At which biaxial strain in the (0001) plane does Pb2SeS (R-3m) have a minimum direct gap of 0.832 eV, within 0.005 eV? To be answered by HSE06@PBE calculations in GPAW 26.7.0. Structures relaxed beforehand with PBE. Runs are available only at -1.5, -0.75, 0, +0.75 and +1.5 %.

Start at 0 %. Result: 0.809 eV.

Value too low. Probe at -0.75 % to find the direction: 0.791 eV.

From a linear fit to the last two runs, target near +0.96 %. Closest setting +0.75 % gives 0.829 eV.

This is within the tolerance around the target of 0.832 eV, so the search ends here after three runs.